Among 12 crystals of space group P3m1, one with a longitudinal speed of sound of 4.169 km/s within 0.200 km/s is sought. PET-OMat-S calculations in UPET 0.3.1 treat one candidate at a time.

The candidates and their mean atomic masses, known in advance:

```
candidate	mean atomic mass (u)
CdGeAsN	68.49
V3WSi2C2	52.11
Hf2NbMoN4	75.23
CoCuAuSn	109.54
Ni2AuPtSi2	94.27
MgCd2Se2S	73.19
CdHg4S5	107.51
Zr2VCN2	45.57
CdCu2O3	47.92
TiAlInP3	47.10
AlGeP	43.53
VSi5C6	21.95
```

Within crystals of space group P3m1, earlier data link a higher mean atomic mass with a lower longitudinal speed of sound in most cases. This guides the choice, and the rule is not applied beyond crystals of space group P3m1. The first candidate is TiAlInP3, with a longitudinal speed of sound of 5.424 km/s. Too high: the search moves to a higher mean atomic mass, choosing CdGeAsN (68.49 u). The result is 4.329 km/s. This matches the target of 4.169 km/s within the tolerance, so the crystal is the one looked for.